Sc8Al2GaInN12 (P-1): finding the biaxial strain in the (001) plane that gives the wanted volume per atom

At what biaxial strain in the (001) plane does the volume per atom of Sc8Al2GaInN12 (P-1) come to 10.218 Å³ within 0.040 Å³? I determined this with PBE calculations in the unnamed plane-wave code. The available runs cover -4.5, -3, -1.5 and 0 % and nothing in between.

Starting at 0 %, I obtain 10.982 Å³. At this point the value was too high, and it is known that stretching a crystal usually gives it more volume. Following that, I tried -1.5 %, which gave 10.723 Å³. Drawing a straight line through the last two results puts the target at about -4.4 %. At -4.5 %, the nearest setting I can use, the result is 10.213 Å³. That is close enough, so no further runs were needed.